# Among films with (100) faces: which crystal has the density of states near the Fermi level we need

The task: among 11 films with (100) faces, find one whose density of states near the Fermi level is 0.83 states/eV per atom, within 0.02 states/eV per atom. We run PBEsol in Quantum ESPRESSO for one crystal at a time.

First, the mean nearest-neighbour distance of every candidate. Earlier calculations give these values:

```
candidate        crystal structure    film  mean nearest-neighbour distance (Å)
ZnAl4Cu(100)                  I422  12.2 Å                                 2.51
TiNiSi2(100)                  Pmmn   9.6 Å                                 2.34
LaPd2Ge2(100)               I4/mmm   4.3 Å                                 2.55
Ca2CuCl2O2(100)             I4/mmm   7.7 Å                                 2.26
WSiGe(100)                    I4mm   8.1 Å                                 2.58
TaNbC2(100)                   C2/m  11.1 Å                                 2.16
NaNiO2(100)                   C2/m  10.0 Å                                 1.97
TiAl2Cu(100)                Pmn2_1   4.1 Å                                 2.52
VPt3(100)                   I4/mmm   3.8 Å                                 2.52
Al2CoCu(100)                Pmn2_1   8.2 Å                                 2.41
LaRh2B2C(100)               I4/mmm   7.7 Å                                 1.90
```

Earlier results give us a rule of thumb for films with (100) faces. When the mean nearest-neighbour distance is larger, the density of states near the Fermi level is mostly higher too. This guides which candidate we try.

1. The first candidate is Ca2CuCl2O2(100). Its density of states near the Fermi level comes out as 0.31 states/eV per atom.
2. That is too low. So next we pick a crystal with a larger mean nearest-neighbour distance: LaPd2Ge2(100), at 2.55 Å. It gives 0.83 states/eV per atom.

The search is over after two runs: this crystal is the one we were looking for.